### Effect of pressure on the maximum zone-centre phonon frequency without LO shift of V2Ni (antifluorite)

Calculations with PBE, performed in VASP 6.6.1, are used to determine the pressure at which V2Ni (antifluorite) attains a maximum zone-centre phonon frequency without LO shift of 229.3 cm⁻¹, within 2.0 cm⁻¹. The admissible settings for a run are limited to 0, 3, 6 and 12 GPa.

Starting at 0 GPa, the calculation gives 226.2 cm⁻¹. The value from the first run was too low, and that run already used an extreme setting. So the search can only go one way. 6 GPa comes next and gives 242.2 cm⁻¹. The target lies between the results at 0 GPa and 6 GPa, so the next run is made at 3 GPa, between them. It gives 234.4 cm⁻¹. The search ended without a matching setting. The results for 0 GPa and 3 GPa, adjacent among the available settings, bracket the target of 229.3 cm⁻¹, yet both lie outside the tolerance. The nearest result, 226.2 cm⁻¹, belongs to 0 GPa, and a straight line between the two results reaches the target at approximately 1.1 GPa.

The following table gives all runs in order of execution.

```
pressure (GPa)  max. phonon at Γ, no LO shift (cm⁻¹)
0                                              226.2
6                                              242.2
3                                              234.4
```